**Dependence of the mean nearest-neighbour distance of Ti3NbCo12 (Cmmm) on the pressure**

This section determines the pressure that brings the mean nearest-neighbour distance of Ti3NbCo12 (Cmmm) to 2.4521 Å, to within 0.0020 Å, using PET-OMAD-S as implemented in UPET. Calculations are available only at the settings 0, 2.5, 5 and 10 GPa.

The search begins at 2.5 GPa, where the result is 2.4769 Å. At this stage the value was too high. It is known that pressure usually brings the atoms closer together. The search therefore turned to 10 GPa, and the result was 2.4525 Å. Since this value is within the tolerance of the target value, no further runs are needed.